Goal: find the biaxial strain in the (111) plane at which MnTe (rock salt) has a density of 6.908 g/cm³ within 0.005 g/cm³, using PBEsol calculations in VASP 6.6.1. At settings other than 0, +0.5, +1 and +1.5 %, no runs can be done.

With +1 % as the starting point, the value is 6.869 g/cm³. Next is +0.5 %, chosen because stretching a crystal usually lowers its density and the value so far is too low. It gives 6.905 g/cm³. This falls within the tolerance, so the search for 6.908 g/cm³ ends with two runs.